Goal for La3NbO7 (Cmcm): find the share of La replaced by Y at which its lattice parameter b reaches 7.5941 Å, within 0.0100 Å. We calculate this with PBE in VASP 6.6.1. The available settings are limited to 0, 33.3, 66.7, 83.3 and 100 %, and the answer must be sought among these.

The first run, at 100 %, gives 7.3512 Å. First run was at the edge of the available settings, and the value fell short. That leaves only settings on one side to try. Running 83.3 % next: 7.4234 Å. From a straight line through the two latest results, the target should be near 44 %. At 33.3 %, the closest option, the result is 7.5604 Å. That moved toward the target but fell short, so a run further on at 0 % gives 7.6256 Å. No setting hits the target. 0 % and 33.3 % are neighbours and their results bracket 7.5941 Å, yet both miss the tolerance. Best of the two is 0 % with 7.6256 Å. Interpolating linearly, the target would be reached at about 16 %.